Identifying a crystal with a set electron affinity among films with (11-20) faces that contain nitrogen

Among 11 films with (11-20) faces that contain nitrogen, we search for one with an electron affinity of 3.386 eV within 0.100 eV. Candidates are computed one by one using HSE06@PBE in GPAW. All structures had previously been relaxed at the PBE level.

For each candidate, the band gap from earlier calculations is shown below.

| candidate | crystal structure | film | band gap (eV) |
|---|---|---|---|
| YInN2(11-20) | R-3m | 6.9 Å | 1.1 |
| Li4IN(11-20) | R-3m | 7.7 Å | 2.7 |
| GaAl3N4(11-20) | P3m1 | 4.7 Å | 2.9 |
| Al2Ga2SbP2N(11-20) | – | 8 Å, N at the surface | 2.0 |
| Ca2NCl(11-20) | P-3m1 | 3.6 Å | 1.8 |
| Al5In2N7(11-20) | – | 11 Å, In at the surface | 2.2 |
| Al5B5As2N8(11-20) | – | 7 Å, As at the surface | 2.4 |
| B2PN(11-20) | P3m1 | 4.3 Å | 1.0 |
| AlGaInN3(11-20) | P3m1 | 9.9 Å | 2.0 |
| AlN(11-20) | wurtzite | 7.8 Å | 3.9 |
| LiYNCl(11-20) | R3m | 7.0 Å | 2.9 |

Earlier results for films with (11-20) faces that contain nitrogen indicate that those with a larger band gap mostly have a smaller electron affinity, which is used to guide the search.

The calculation for LiYNCl(11-20) comes first and returns 1.499 eV. Since the value is too low, YInN2(11-20) is tried next, having a smaller band gap of 1.1 eV. It yields 3.432 eV. This crystal is the one sought, and the search ends after two runs.